One of 13 films that contain selenium is wanted with an electron affinity of 3.78 eV, within 0.03 eV. Candidates are calculated one at a time with HSE06@PBE, using GPAW. These calculations started from structures already relaxed with PBEsol. For every candidate, the band gap is known from previous calculations, as the following table shows.

```
candidate,crystal structure,film,band gap (eV)
RuSe2(001),Pa-3,5.9 Å,1.2
Ga2SeS2(010),Cc,9.8 Å,2.5
BiSbSe3(010),Cc,11.2 Å,1.5
GeSe(11-20),R3m,7.8 Å,1.1
GeSnSeS(110),Pmc2_1,14.6 Å,1.3
Zn3Se2S(100),Cmc2_1,11.7 Å,3.2
Si5Se2O8(001),–,"9 Å, Se at the surface",3.5
ZnSe2(110),Pa-3,8.8 Å,1.8
LiAsSe2(110),C2/m,10.8 Å,0.9
Zn2CdSeS2(100),Imm2,5.9 Å,2.9
Mg3Se2S(010),Cmc2_1,7.2 Å,3.8
ZnCdSe2(11-20),P3m1,8.3 Å,2.7
Ge2SnTe2Se(11-20),P3m1,4.2 Å,0.9
```

Earlier results for films that contain selenium offer a useful guide: among them, a larger band gap mostly goes with a smaller electron affinity. That pattern shapes the choice of which candidate to try. The search starts with Si5Se2O8(001), which gives 3.66 eV. The result falls short, which calls for a crystal with a smaller band gap. The choice falls on Zn3Se2S(100), at 3.2 eV, and the calculation gives 3.40 eV. The result for Zn3Se2S(100) does not follow the rule of thumb and ends up further from the target. Clearly the band gap is not everything, and the search proceeds. Being too low, the result points towards a smaller band gap, so ZnSe2(110) is tried next. Its band gap is 1.8 eV, and it yields 3.94 eV. A straight line through the last two results puts the target at a band gap of about 2.2 eV. Of the crystals left, Ga2SeS2(010) comes closest with 2.5 eV, and it gives 4.15 eV. Contrary to the rule of thumb, Ga2SeS2(010) lands further from the target, a reminder that the band gap does not tell the whole story. The search continues from here. Being too high, the result points towards a larger band gap, so Zn2CdSeS2(100) is tried next. Its band gap is 2.9 eV, and it yields 3.54 eV. A linear estimate places the target at a band gap of around 2.7 eV, so the next candidate is ZnCdSe2(11-20), whose band gap is 2.7 eV. It gives 3.78 eV. That falls inside the tolerance, so this is the crystal the search set out to find.